Runs with PBE in Quantum ESPRESSO 7.5 are used to find a crystal with a formation energy of −0.5336 eV/atom, within 0.0900 eV/atom. There are 14 crystals that contain titanium to choose from, and they are calculated one at a time.

The following table gives the volume per atom of each candidate. The values come from earlier calculations.

```
candidate           volume per atom (Å³)
Ti2NbVO8 (Pmmm)                     10.9
TiNbSi4 (F222)                      14.5
NaTi2BiO6 (R3)                      12.1
Ti5SiN8 (I-4)                       12.3
TiTaAl5Co (P4/mmm)                  15.2
TiZnBi2O6 (P4/mmm)                  12.4
TiSiGe2 (P-4m2)                     23.7
Cs2MgTiBr6 (P-3m1)                  34.6
Ti2PdPtSi4 (Pm)                     15.0
TiSnO4 (Cmmm)                       11.6
TiGeO4 (Cmmm)                       10.3
ZrTiGe2O8 (P-42m)                   10.6
Ti2FeMo (P2/m)                      14.6
TiCrCN (Cm)                          9.3
```

The choice of candidates is guided by earlier results. For crystals that contain titanium, those with a larger volume per atom mostly have a higher formation energy.

The search starts with Ti2FeMo. The result is −0.0526 eV/atom. This result is too high. A crystal with a smaller volume per atom is therefore next. This is TiSnO4, with a volume per atom of 11.6 Å³. It gives −2.3017 eV/atom. A linear estimate gives about 14.0 Å³ for the volume per atom. Among the remaining crystals, TiNbSi4 at 14.5 Å³ is nearest. It gives −0.5627 eV/atom. This value is close enough to the target. No further crystal is checked.